Finding the biaxial strain in the (0001) plane that gives Ga2SeS (P-6m2) a chosen band gap

In this search, the setting that changes is the biaxial strain in the (0001) plane, and the goal is a band gap of 1.755 eV for Ga2SeS (P-6m2), within 0.010 eV. All runs use r2SCAN+rVV10 in VASP. Only the following settings can be computed: -3.6, -2.4, -1.2 and 0 %.

At 0 %, the starting point, the result is 1.643 eV. The first run already used a setting at one end of the available range, and its result came out too low. That leaves only settings on one side to try, so the next run uses -2.4 %. It gives 1.884 eV. Drawing a straight line through the two most recent results points to about -1.1 %. We take the closest setting, -1.2 %, and get 1.751 eV. This result is within the tolerance, which brings the search to an end.